Which of 12 films with (001) faces that contain selenium has an electron affinity of 3.450 eV, within 0.100 eV? This was determined by calculating the electron affinity of one candidate at a time in GPAW with PBEsol.

Values of mean nearest-neighbour distance known from earlier calculations are listed below for each candidate:

| candidate | crystal structure | film | mean nearest-neighbour distance (Å) |
|---|---|---|---|
| TlHgSe(001) | – | 7 Å, Tl at the surface | 2.912 |
| CsHgSe(001) | – | 7 Å, Cs at the surface | 2.961 |
| TaAlSeO3(001) | – | 10 Å, Se at the surface | 1.980 |
| Os3Te2Se4(001) | – | 9 Å, Te at the surface | 2.419 |
| RbHgSe(001) | – | 7 Å, Rb at the surface | 2.942 |
| MgSe(001) | rock salt | 13.6 Å | 2.679 |
| Sn2PbSe3(001) | – | 9 Å, Sn at the surface | 2.908 |
| Sn3Se2O4(001) | – | 8 Å, Se at the surface | 2.158 |
| Ti3Se2O4(001) | – | 7 Å, Se at the surface | 2.037 |
| CaSe(001) | rock salt | 14.7 Å | 2.910 |
| BaSe(001) | rock salt | 9.9 Å | 3.237 |
| LuAgSe2(001) | P2_12_12_1 | 20.1 Å | 2.643 |

Previous results on films with (001) faces that contain selenium were used as a guide. For these, a larger mean nearest-neighbour distance has mostly been accompanied by a smaller electron affinity.

The search begins with Ti3Se2O4(001). Its electron affinity comes out as 5.559 eV. Too high a value is obtained, so the search moves to a larger mean nearest-neighbour distance. LuAgSe2(001), at 2.643 Å, gives 4.757 eV. To bring the result down, CsHgSe(001) was tried, having a larger mean nearest-neighbour distance of 2.961 Å. It gives 1.398 eV. A straight line through the last two results puts the target at a mean nearest-neighbour distance of about 2.767 Å. Of the remaining candidates, MgSe(001) comes nearest (2.679 Å), and it gives 3.507 eV. The result lies within tolerance, so this is the crystal being searched for.